### Reaching a target mean nearest-neighbour distance in BaSrZr2O6 (P4/mmm) through the biaxial strain in the (001) plane

The question is at which biaxial strain in the (001) plane the mean nearest-neighbour distance of BaSrZr2O6 (P4/mmm) reaches 2.2773 Å, within 0.0010 Å. I answered it with PBEsol calculations in VASP 6.6.1. Calculations can only be done at 0, +1.2, +2.4 and +3.6 %.

The first run is at 0 % and gives 2.2516 Å. So far the value is too low. The next setting follows from the fact that stretching a crystal usually moves its atoms apart, which points to +1.2 %. Its result is 2.2606 Å.

A straight line through the last two runs reaches the target at about +3.4 %. The nearest available setting is +3.6 %, which gives 2.2768 Å. This is close enough to 2.2773 Å, and the search ends after three runs.

Here are all the runs described above, in the order they were made:

| strain (%) | mean nearest-neighbour distance (Å) |
|---|---|
| 0 | 2.2516 |
| 1.2 | 2.2606 |
| 3.6 | 2.2768 |